We search 13 crystals of space group R3m for a Debye temperature of 140.4 K, within 20.0 K, calculating one candidate after another with PET-OMAD-S as implemented in UPET.

Each candidate's mean atomic mass is known in advance, as the following table shows.

| candidate | mean atomic mass (u) |
|---|---|
| AlGa2In2As5 | 77 |
| AlCuAg | 66 |
| Al2Ga5Bi3As4 | 95 |
| AuSbTe2 | 143 |
| Ti5V2C2N5 | 31 |
| Zn2TeSe | 84 |
| Ga2In5As7 | 88 |
| In5As2P2N | 80 |
| GePb4TeSe4 | 134 |
| AlInAs2 | 73 |
| Y2Sc2InN5 | 45 |
| SiGe4SnN8 | 39 |
| Cd2AsCl | 84 |

Looking at earlier results for crystals of space group R3m, a higher mean atomic mass usually comes with a lower Debye temperature. The search makes use of this. The search opens with AlGa2In2As5, and its Debye temperature is 274.8 K. Since the result is above the target, the next candidate should have a higher mean atomic mass. We pick Ga2In5As7 (88 u), which gives 243.6 K. A straight line through the last two results puts the target at a mean atomic mass of about 124 u. Of the remaining candidates, GePb4TeSe4 (134 u) comes closest, and it gives 182.0 K. The last result is too high, which points to a crystal with a higher mean atomic mass. For AuSbTe2, with 143 u, we get 159.0 K. So this crystal is the one sought, found in four runs.